Calculations with r2SCAN in VASP were used to locate the pressure at which the lattice parameter b of Ni3B (Pnma) came to 6.5337 Å, within 0.0050 Å. Only the settings 0, 3, 6 and 12 GPa were available for the calculations.

At 12 GPa, the initial run resulted in 6.4598 Å. The next step followed from the fact that pressure usually shortens the lattice parameters. Given that the value so far was too low, 6 GPa was evaluated and produced 6.5053 Å. A straight line through the last two runs reached the target at about 2.3 GPa. The nearest available setting, 3 GPa, gave 6.5302 Å. With this value within the tolerance, the search ended.